## Selecting from crystals of four elements by effective electron mass

LDA calculations in VASP, one candidate at a time, are used to find which of 14 crystals of four elements has an effective electron mass of 0.49 mₑ to within 0.02 mₑ.

From earlier calculations, the minimum direct gap of each candidate is known:

| candidate | structure | minimum direct gap (eV) |
|---|---|---|
| SiGeSnO6 | P2 | 2.9 |
| BaSn2PbO6 | P4/mmm | 2.1 |
| ZnCu2SiSe4 | I-42m | 0.4 |
| Mg3Zn5Te6Se2 | R3m | 0.8 |
| MgZn3HgS5 | R3m | 0.9 |
| KLaZr2O6 | P4/mmm | 3.1 |
| Cs2RbTaO8 | I-42m | 3.6 |
| Sr2HfTiO6 | P4/m | 2.6 |
| ZrTiGe2O6 | P4/mmm | 1.4 |
| Hf2SiGeO8 | C2/m | 1.6 |
| Cs2Tl2Br3F3 | R3m | 2.0 |
| ZrTiGe2O6 | P4mm | 2.3 |
| Y6InBN8 | C2/m | 0.9 |
| HfTi2Pb3O9 | Cmmm | 2.0 |

Among crystals of four elements, a larger minimum direct gap has mostly gone with a larger effective electron mass in earlier results. The search uses this to pick candidates.

KLaZr2O6 is calculated first and gives 0.55 mₑ. Above target. Next is SiGeSnO6, with a smaller minimum direct gap of 2.9 eV: 0.50 mₑ. This crystal is the one that was looked for, and the search ends.